## Data on BN (Fmm2): band gap versus biaxial strain in the (010) plane

The search described below seeks the biaxial strain in the (010) plane at which BN (Fmm2) has a band gap of 4.684 eV, within 0.010 eV, with every run done with HSE06@PBE in GPAW 26.7.0. The calculations start from structures that had already been relaxed with rev-vdW-DF2. Runs are available at -2.4, -1.2, 0, +1.2 and +2.4 % and at no other settings, which means the setting in question can only be one of these.

A first calculation at 0 % yields 4.606 eV. The result falls short of the target, and a second point is needed to tell which way to move. At +1.2 %, the value is 4.589 eV. The last step went the wrong way, so the next run is placed on the other side, at -1.2 %, and gives 4.680 eV. This lies within the tolerance, so the search ends here after three runs.

The table below lists every run described above, in the order in which it was carried out.

```
strain (%)	band gap (eV)
0	4.606
1.2	4.589
-1.2	4.680
```